### Dependence of the volume per atom of SrCaRu2O6 (I-42m) on the strain along [110] under uniaxial stress and choice of a working point

For SrCaRu2O6 (I-42m), the strain along [110] under uniaxial stress is to be found at which the volume per atom comes to 12.03 Å³ ± 0.01 Å³. Each setting is calculated with SevenNet-l3i5 in SevenNet 0.13.0. We can perform runs at -2.25, -1.5, -0.75 and 0 %, but at no other settings.

Starting at 0 %, the result is 12.18 Å³. So far the result is too high. It is known that stretching a crystal usually gives it more volume. The search therefore continues with -0.75 %, and the calculation returns 12.14 Å³. From the last two results a linear estimate of -2.81 % follows. The nearest available setting to this is -2.25 %, which gives 12.04 Å³. With this the target of 12.03 Å³ is met within the tolerance, and the search is complete.

The following table gathers the runs described so far, listed in the sequence in which they were performed.

```json
[
  {"strain (%)": 0, "volume per atom (Å³)": 12.18},
  {"strain (%)": -0.75, "volume per atom (Å³)": 12.14},
  {"strain (%)": -2.25, "volume per atom (Å³)": 12.04}
]
```